Goal of this search: a band gap of 3.75 eV for Si5GeN8 (I-4), with a tolerance of 0.03 eV. The setting varied is biaxial strain in the (100) plane. Calculations use r2SCAN+D3(BJ)-ATM in the unnamed code. The structures were relaxed beforehand with r2SCAN, a different method. The choice of settings is fixed. Calculations can be done at 0, +1.5, +3 and +4.5 %, and at no other values.

At 0 %, the first run gives 4.27 eV.

At the end of the range, the first run gave a value that is too high. That leaves settings on one side only. Next is +1.5 %, which gives 4.17 eV.

The change helped, but the target is not reached yet. Next is +4.5 %, further along. It gives 3.73 eV.

It meets the tolerance. In total the search took three runs.